## The volume per atom of HfOsSi (P-62m) and the strain along [11-20] under uniaxial stress that delivers it

The aim here is to find the strain along [11-20] under uniaxial stress at which HfOsSi (P-62m) has a volume per atom of 15.46 Å³, give or take 0.02 Å³, using calculations with r2SCAN in the unnamed plane-wave code. Only certain settings are open to the calculations here, namely -2.4, -1.2, 0, +1.2 and +2.4 %.

A first calculation at 0 % comes out at 15.59 Å³. Because stretching a crystal usually gives it more volume, a value that is too high points towards -1.2 %. Running that setting yields 15.52 Å³.

On a straight line through the last two points, the target falls at about -2.2 %. The closest setting we can use is -2.4 %, and it yields 15.45 Å³. The result is within the tolerance, so the search finishes after three runs.